The task is to find, among 12 films with (110) faces, a crystal whose surface energy is 0.47 J/m² within 0.09 J/m². I run PET-OMAD-S+D3(BJ) in UPET 0.3.1 for one candidate after another.

From earlier calculations I already know the mean nearest-neighbour distance of every candidate:

```
candidate,crystal structure,film,mean nearest-neighbour distance (Å)
ScAlN2(110),P4/mmm,8.5 Å,2.06
AgCl(110),rock salt,15.4 Å,2.64
GaAlSb2(110),I-42d,17.4 Å,2.62
NbAs(110),I4_1md,7.3 Å,2.53
ScInN2(110),P4/mmm,9.0 Å,2.21
GaCuSe2(110),I-42d,5.9 Å,2.34
BaTe(110),rock salt,19.7 Å,3.38
GaAs(110),zinc blende,8.0 Å,2.42
NaBr(110),rock salt,12.6 Å,2.87
MgCdTe2(110),I-42d,9.1 Å,2.74
MgO(110),rock salt,4.5 Å,2.05
AlP(110),zinc blende,13.6 Å,2.33
```

To pick candidates, I rely on what earlier results show for films with (110) faces: those with a larger mean nearest-neighbour distance mostly have a lower surface energy.

The first candidate is AlP(110), and its surface energy comes out as 1.31 J/m².

The result is above the target. I therefore choose MgCdTe2(110), with a larger mean nearest-neighbour distance of 2.74 Å, and get 0.50 J/m².

With this result I have found the crystal I was looking for.